# Progress on finding a wanted longitudinal speed of sound among crystals of space group Pm-3m

We calculate the longitudinal speed of sound of 9 crystals of space group Pm-3m one by one with PBEsol in VASP until one reaches 3.3 km/s within 0.1 km/s. For each candidate, the volume per atom is already known from earlier calculations:

| candidate | volume per atom (Å³) |
|---|---|
| Li4I3Br | 24.40 |
| Ti4CN3 | 9.44 |
| K4Br3F | 32.35 |
| Ba3MgO4 | 18.71 |
| Sc3SnC | 18.04 |
| Hg3PbF8 | 14.83 |
| Ca4SeS3 | 23.17 |
| Ta3AlC | 15.39 |
| Hf3NbC4 | 11.87 |

Earlier results for crystals of space group Pm-3m show that those with a larger volume per atom mostly have a lower longitudinal speed of sound, and this guides the choice. We start with Hg3PbF8, which gives 3.6 km/s. Too high. We therefore turn to Ta3AlC, whose volume per atom is larger at 15.39 Å³, and obtain 4.4 km/s. Ta3AlC does not follow the rule of thumb: its result moves away from the target. Other factors besides volume per atom play a part, and we keep searching. To bring the value down, we take Ba3MgO4, a crystal with a larger volume per atom of 18.71 Å³. The result is 5.0 km/s. For Ba3MgO4, the value moves the wrong way despite its volume per atom. So volume per atom is not the only factor, and the search continues. To bring the value down, we take Li4I3Br, a crystal with a larger volume per atom of 24.40 Å³. The result is 3.3 km/s. This is the crystal in question, and the search ends after four runs.